## Target mean nearest-neighbour distance of MgZnSe2 (P6_3mc): determination of the pressure

The pressure is sought at which MgZnSe2 (P6_3mc) has a mean nearest-neighbour distance of 2.440 Å within 0.004 Å. Each run is a MACE-MPA-0+D3(BJ) calculation in MACE. The accessible settings are limited to 0, 2, 4 and 8 GPa.

Starting at 0 GPa gives 2.488 Å. So far the value is too high, and pressure usually brings the atoms closer together. This points to 2 GPa, which gives 2.461 Å. A linear estimate from the last two runs puts the target near 3.6 GPa. The closest setting available is 4 GPa, which gives 2.438 Å. This meets the target within the tolerance, and no further runs are needed.

The runs above are tabulated in the order made.

| pressure (GPa) | mean nearest-neighbour distance (Å) |
|---|---|
| 0 | 2.488 |
| 2 | 2.461 |
| 4 | 2.438 |